### Finding a crystal with a set change in volume per atom among palladium-doped crystals

The question was which of 12 palladium-doped crystals has a change in volume per atom of 1.910 %, within 0.100 %. We calculated the change in volume per atom for one candidate at a time with PBEsol in GPAW.

From earlier calculations we had the following values of distance to the site's neighbours for the candidates.

| candidate | crystal structure | defect | mean distance to neighbours (Å) |
|---|---|---|---|
| CoSi2 | R-3m | Pd-doped, −1% biaxial strain in the (111) plane, cell of 24 atoms | 2.43 |
| BaIn2AgIr | I4mm | Pd-doped, cell of 25 atoms | 2.74 |
| RuGe | CsCl type | Pd-doped, cell of 32 atoms | 2.66 |
| CoSi | P2_13 | Pd-doped, cell of 32 atoms | 2.59 |
| ZrAu2 | I4/mmm | Pd-doped, cell of 27 atoms | 2.87 |
| Al2Cu | I4/mcm | Pd-doped, cell of 24 atoms | 2.57 |
| YCo2B2 | I4/mmm | Pd-doped, cell of 25 atoms | 2.13 |
| Ti2Al2RhRu3 | P4/mmm | Pd-doped, cell of 32 atoms | 2.85 |
| Zr2Rh | I4/mcm | Pd-doped, cell of 24 atoms | 2.80 |
| HfTiO4 | I-4m2 | Pd-doped, cell of 30 atoms | 2.01 |
| Al3Ag | Cmmm | Pd-doped, cell of 32 atoms | 2.80 |
| NiRuSi2 | P4/mmm | Pd-doped, cell of 32 atoms | 2.70 |

Among palladium-doped crystals, a larger distance to the site's neighbours had mostly gone with a smaller change in volume per atom in earlier results, and we chose candidates accordingly. A first calculation for Pd-doped Al2Cu gave 1.228 %. The value was below the target. We moved to a smaller distance to the site's neighbours and took Pd-doped CoSi2 (2.43 Å), which gave 1.873 %. The result was within the tolerance, and the search ended with this crystal.